# Finding the biaxial strain in the (001) plane that gives HfO2 (Pbca) a target volume per atom

Using VASP at the PBE level, we search for the biaxial strain in the (001) plane that brings the volume per atom of HfO2 (Pbca) to 12.038 Å³ within 0.020 Å³. We considered exclusively the values 0, +0.8, +1.6 and +2.4 %.

We start at 0 % and obtain 11.669 Å³. Physical reasoning sets the next step: stretching a crystal usually gives it more volume. As the value is too low, the search continues at +1.6 % and obtains 11.917 Å³.

Following a straight line through the latest pair of runs points to roughly +2.38 %. The calculation at +2.4 % returns 12.043 Å³. Agreement with the target of 12.038 Å³ is within the tolerance, which concludes the search after three runs.